For LiI (wurtzite), the question is which biaxial strain in the (0001) plane brings the band gap to 4.233 eV within 0.009 eV. Calculations with PBE in PySCF were used to find out. The calculations were limited to the settings -1.2, 0, +1.2 and +2.4 %. Any answer therefore refers to one of these values rather than to a point in between.

A first run was made at 0 %, and the result is 4.316 eV. Since this is too high and a single run gives no direction, a second run followed at +2.4 %, giving 4.146 eV. A linear estimate based on the last two runs gives about +1.2 %. The nearest available setting is +1.2 %, and there the result is 4.230 eV. As this falls within the tolerance, no further runs were needed.